AgCSN (Pnnm): adjusting share of S replaced by Se to reach a wanted maximum gap near the Fermi level

We want to find the share of S replaced by Se at which AgCSN (Pnnm) has a maximum gap near the Fermi level of 2.04 eV, within 0.01 eV. The runs are done with PBEsol+D3(BJ), using VASP 6.6.1. The geometry of each crystal comes from an earlier relaxation with HSE06. We should keep in mind that runs can only be made at the following settings: 0, 6.25, 12.5 and 25 %.

At 0 %, the starting point, the result is 2.11 eV.

With the first run at one end of the range and its value too high, there is only one direction left to search. 12.5 % comes next and yields 2.04 eV. The result is close enough to the target of 2.04 eV, and no further runs are needed.